A target density of 3.83 g/cm³, with a tolerance of 0.01 g/cm³, is set for SiGe (P3m1). The required biaxial strain in the (0001) plane is located by calculations with r2SCAN in the unnamed plane-wave code. No settings other than 0, +1.5, +3 and +4.5 % can be used for runs.

The first run, at 0 %, gives 3.93 g/cm³.

The value obtained so far is too high. Since stretching a crystal usually lowers its density, +1.5 % was run next, and 3.83 g/cm³ was obtained. This lies within the tolerance of the target, and the search is stopped here.